At which share of W replaced by Au does the lattice parameter a of W (bcc) come to 3.3051 Å, within 0.0050 Å? We answer this with PET-OMat-S calculations in UPET. Calculations are available only at 0, 37.5, 62.5, 87.5 and 100 %.

Starting at 37.5 %, we obtain 3.2165 Å.

With the value too low and only one point available, the direction is unclear. A second run at 62.5 % gives 3.2497 Å.

We continue in the same direction to 87.5 %, since the previous step did not go far enough. This gives 3.2904 Å.

A straight line through the last two runs reaches the target at about 97 %. The nearest available setting, 100 %, gives 3.3022 Å.

The result meets the target of 3.3051 Å within the tolerance, ending the search after four runs.